Among 11 crystals of two elements, we look for one whose heat capacity at 300 K comes to 25.0 J/(K·mol of atoms), allowing 0.2 J/(K·mol of atoms) either way. We calculate the heat capacity at 300 K with PET-OMAD-S in UPET, one crystal at a time. The table below lists the volume per atom of each candidate, known from earlier calculations.

| candidate | structure | volume per atom (Å³) |
|---|---|---|
| HfO2 | P4_2/nmc | 10.87 |
| HfS2 | Fd-3m | 22.10 |
| NiRh3 | P-6m2 | 12.81 |
| OsB2 | P6_3/mmc | 8.94 |
| BaZn | CsCl type | 31.92 |
| NbMo3 | Fm-3m | 15.78 |
| YBi | rock salt | 30.31 |
| GaPt | P2_13 | 14.72 |
| PtSb2 | Pa-3 | 22.49 |
| LaAs | rock salt | 28.91 |
| ZnPt3 | Cu3Au type | 14.52 |

When we choose among the candidates, a pattern from earlier results helps. In crystals of two elements, those with a larger volume per atom mostly also have a higher heat capacity at 300 K.

We start with ZnPt3, whose heat capacity at 300 K comes out as 24.6 J/(K·mol of atoms). Since the value is too low, a crystal with a larger volume per atom is chosen next. This is NbMo3, with 15.78 Å³, and it gives 23.4 J/(K·mol of atoms). This is further from the target than before, which the rule of thumb did not predict for NbMo3. Clearly, other things besides the volume per atom play a part. We keep searching. Since the value is too low, a crystal with a larger volume per atom is chosen next. This is HfS2, with 22.10 Å³, and it gives 22.8 J/(K·mol of atoms). Against our expectation, HfS2 lands further from the target. This reminds us that the volume per atom is not the whole story. We carry on with the search. Since the value is too low, a crystal with a larger volume per atom is chosen next. This is LaAs, with 28.91 Å³, and it gives 25.0 J/(K·mol of atoms). That is within the tolerance, which means we have found the crystal we wanted.